Using PBEsol in PySCF, we calculate the effective electron mass of candidates from a set of 10 crystals that contain oxygen, one at a time, until one lies within 0.04 mₑ of 1.54 mₑ. Before running these calculations, we relaxed all structures with PBE.

For each candidate, the minimum direct gap is known from previous calculations:

```json
[
  {"candidate": "ScTaPb2O6 (Pmm2)", "minimum direct gap (eV)": 2.620},
  {"candidate": "HfTiPb2O6 (R3m)", "minimum direct gap (eV)": 2.678},
  {"candidate": "ZrHfGe2O8 (Cmm2)", "minimum direct gap (eV)": 2.150},
  {"candidate": "HfSi2SnO8 (I-4m2)", "minimum direct gap (eV)": 2.415},
  {"candidate": "YAlO3 (cubic perovskite)", "minimum direct gap (eV)": 3.367},
  {"candidate": "SrSn2PbO6 (P4/mmm)", "minimum direct gap (eV)": 1.564},
  {"candidate": "Sr2TiPbO6 (P4/mmm)", "minimum direct gap (eV)": 0.776},
  {"candidate": "ZrHfSn2O8 (Cmm2)", "minimum direct gap (eV)": 2.315},
  {"candidate": "CsNbO3 (R3m)", "minimum direct gap (eV)": 3.659},
  {"candidate": "RbTaO3 (P4mm)", "minimum direct gap (eV)": 2.817}
]
```

Earlier results for crystals that contain oxygen show that those with a larger minimum direct gap mostly have a larger effective electron mass. We use this to guide the choice.

The search begins with Sr2TiPbO6. Its effective electron mass is 0.17 mₑ. We are below the target. The next crystal, YAlO3, has a larger minimum direct gap (3.367 eV) and gives 0.44 mₑ. Since the result is too low, the next candidate should have a larger minimum direct gap. We take CsNbO3 (3.659 eV) and get 1.52 mₑ. Its value is close enough to 1.54 mₑ, which makes it the crystal we wanted. The search took three runs.